The task is to find the share of Si replaced by Ge at which Si5SnC6 (Cm) has a density of 5.71 g/cm³, allowing a deviation of 0.10 g/cm³. To do so, we perform calculations with PET-OMAD-S in UPET 0.3.1. In the present case, a calculation can be run at 0, 20, 60, 80 and 100 % only.

At 60 %, the calculated value is 5.36 g/cm³.
Because the value is too low and one run gives no sense of direction, we make a second run, at 80 %. This gives 5.74 g/cm³.
The value agrees with the target of 5.71 g/cm³ within the tolerance, which concludes the search after two runs.